We look for the pressure at which LaAl3C3 (P6_3/mmc) has a volume per atom of 12.6 Å³, within 0.1 Å³, and run PBEsol calculations in Quantum ESPRESSO 7.5 to find it. We pick the answer from 0, 3, 6 and 9 GPa, because those are the only settings we can run.

Our first run uses 0 GPa and returns 13.3 Å³. The current value is too high. Physics tells us that pressure lowers the volume per atom. On that basis we pick 6 GPa next and get 12.8 Å³. Fitting a straight line to the last two runs puts the target near 8.4 GPa. We take 9 GPa, the closest setting, which yields 12.6 Å³. That is within the tolerance, so no further runs are needed.